For MgHCl (P6_3/mmc), the minimum direct gap should come to 3.605 eV, within 0.010 eV, and the task is to find the biaxial strain in the (11-20) plane that does this. Calculations are made with r2SCAN in VASP. For reference, the settings that can be run are 0, +0.75, +1.5 and +2.25 %. Values in between cannot be computed directly.

The first run, at 0 %, gives 3.728 eV. The starting point was the extreme setting, and the value it produced was too high. Because no setting lies further out, the remaining candidates are all on one side. Running +0.75 % gives 3.676 eV.

A straight line through the last two runs reaches the target at about +1.77 %. The nearest available setting is +1.5 %, which gives 3.625 eV. Closer, but not there yet. I continue to +2.25 % and get 3.574 eV. No setting reaches the target of 3.605 eV within the tolerance. The neighbouring settings +1.5 % and +2.25 % give results on either side of it, but neither is close enough. The closest is +1.5 %, with 3.625 eV. A straight line between the two results reaches the target at about +1.79 %.